**Finding the strain along [010] under uniaxial stress that gives Al5GaInAs7 (Cm) the wanted mean nearest-neighbour distance**

The question for Al5GaInAs7 (Cm) is at which strain along [010] under uniaxial stress its mean nearest-neighbour distance reaches 2.4936 Å, within 0.0002 Å. I am answering it with PET-OMat-S calculations in UPET 0.3.1. For this question I am limited to the settings -2, -1, 0, +1 and +2 %, and I cannot place runs between them.

At -2 % I get 2.4836 Å. The value so far was too low. Since stretching a crystal usually moves its atoms apart, I moved to 0 %, on the side this points to, and obtained 2.4920 Å. The change was in the right direction but too small. At +2 %, further along, the result is 2.4941 Å. Between 0 % and +2 % the value must pass the target, so I calculated at +1 % next and got 2.4935 Å. This result lies within the tolerance, and I ended the search at this point. An interpolation between the runs places the setting for exactly 2.4936 Å near +1.17 %.